The aim was to find the strain along [001] under uniaxial stress at which MgZn4Te4Se (Imm2) attained a volume per atom of 29.124 Å³ within 0.020 Å³. Calculations were performed with PBE in VASP. Only the settings -2.4, -1.2, 0, +1.2 and +2.4 % were available for the calculations.

The search began at 0 %, which gave 29.210 Å³. Because stretching a crystal usually gives it more volume and the last result was too high, the search proceeded to -1.2 %. This run gave 29.113 Å³. The target of 29.124 Å³ was thus met within the tolerance, and no further runs were made. Exactly 29.124 Å³ would be reached at about -1.06 %, as estimated by interpolation between the runs.